## Picking a crystal from the crystals that contain chromium by its maximum atomic spin moment

Goal: among 8 crystals that contain chromium, one with a maximum atomic spin moment of 3.24 μB, within 0.05 μB. I run PBEsol in Quantum ESPRESSO 7.5 on the candidates one after the other.

The volume per atom for every candidate is known from previous runs. Here they are:

```
candidate         structure  volume per atom (Å³)
BaCr2As2             I4/mmm                  20.9
HfTi2CrN4              Pmmm                   9.7
LiCrF3                P2_13                  11.1
MgCrPBr                Pmm2                  24.3
CrSb2                  Pnnm                  21.4
MgCrPCl                Pmm2                  22.1
CrCuTe2               P-3m1                  20.6
CrTlF3     cubic perovskite                  14.4
```

Earlier results for crystals that contain chromium show that those with a larger volume per atom mostly have a larger maximum atomic spin moment. I use this to choose the next candidate.

Starting with CrCuTe2, I get a maximum atomic spin moment of 3.06 μB. That falls short, so I went to a larger volume per atom with MgCrPCl (22.1 Å³): 3.20 μB. This is within tolerance, so the search ends here after two runs.